### Films that contain manganese: search for a prescribed net spin moment per atom

Calculations with BLYP in SIESTA 5.4.2 are carried out on 8 films that contain manganese, one at a time, to find one with a net spin moment per atom of 2.218 μB, within 0.050 μB. The geometries were taken from an earlier relaxation carried out with PBEsol.

Earlier calculations provide the density of states near the Fermi level for every candidate, as summarised in the following table.

```
candidate	crystal structure	film	DOS within 0.2 eV of the Fermi level (states/eV per atom)
MnTe2(001)	Pa-3	6.3 Å	0.469
MnCoSi(100)	Pnma	11.2 Å	0.693
MnFe3NiPt(110)	P4mm	5.4 Å	1.154
MnFe6(100)	C2/m	4.4 Å	1.287
MnCoNiPd(110)	Pmm2	8.5 Å	0.925
Mn2CoNi(110)	P4/mmm	6.1 Å	1.121
V2MnFe(110)	P4/mmm	8.0 Å	0.879
MnSi(001)	P2_13	6.7 Å	0.571
```

In earlier results for films that contain manganese, those with a higher density of states near the Fermi level have mostly shown a larger net spin moment per atom. The search makes use of this relation when selecting candidates. The search begins with MnTe2(001). Its net spin moment per atom is calculated to be 1.034 μB. This is too low, so a crystal with a higher density of states near the Fermi level is chosen next: MnCoNiPd(110), with a density of states near the Fermi level of 0.925 states/eV per atom. It gives 1.600 μB. As the result is too low, a candidate with a higher density of states near the Fermi level is taken next. For MnFe3NiPt(110) (1.154 states/eV per atom), the calculation gives 2.194 μB. This is the crystal that was sought, and the search concludes here.